Using VASP 6.6.1 with r2SCAN, we search for the pressure giving TaNb2N3 (Immm) a lattice parameter c of 9.3502 Å, within 0.0040 Å. Runs can only be done at 0, 1.5, 3 and 6 GPa.

Starting at 3 GPa, the calculation yields 9.3885 Å. Next comes 6 GPa, chosen because pressure usually shortens the lattice parameters and the value so far is too high. This run gives 9.3528 Å. Since this falls within the tolerance, no further run is needed.